The question is which strain along [010] under uniaxial stress brings the volume per atom of CrWN2 (Pmm2) to 9.118 Å³, within 0.010 Å³. Runs with MACE-MPA-0 in MACE are used to find it. The available runs cover the settings -2, -1, 0, +1 and +2 %. No other setting can be run.

A first calculation is made at 0 %. It yields 9.067 Å³.

The value obtained so far was too low. It is known that stretching a crystal usually gives it more volume. The next run therefore used +1 %, on the side this points to. It gave 9.115 Å³.

This result lies within the tolerance, so the search ends here.